## Screening crystals of three elements by their elastic constant C13

Which of these 9 crystals of three elements has an elastic constant C13 of 100 GPa, within 5 GPa? The elastic constant C13 is calculated for one candidate at a time with PBE in the unnamed plane-wave code. We have the volume per atom for all candidates from earlier calculations. They are listed here.

```
candidate  structure  volume per atom (Å³)
Ga7Sb3P4          R3                24.331
SnPb2Se3       P-3m1                29.325
ZnCuO2         P-4m2                12.036
Hf3Ge3N8         P-6                14.998
Zr3Ta2C5        R-3m                12.229
HfTi4N5         R-3m                10.041
Ni2AuSn       P4/mmm                14.958
KYS2            R-3m                26.175
Zn3TeS2         P3m1                23.125
```

The choice is guided by earlier results for crystals of three elements. There, crystals with a larger volume per atom mostly had a lower elastic constant C13. For Zr3Ta2C5, the first candidate, the calculation gives 148 GPa. The last result sits above the target. Next comes Hf3Ge3N8, with its larger volume per atom of 14.998 Å³, and it gives 87 GPa. Drawing a straight line through the last two results, the target should lie near a volume per atom of 14.408 Å³. The closest remaining candidate is Ni2AuSn (14.958 Å³), which gave 135 GPa. The window for the volume per atom is 14.958 Å³ to 14.998 Å³, based on the results so far and the rule guiding the search. Checked against the untried candidates, it comes up empty. The nearest value we found was 87 GPa, for Hf3Ge3N8. The search ends without a match.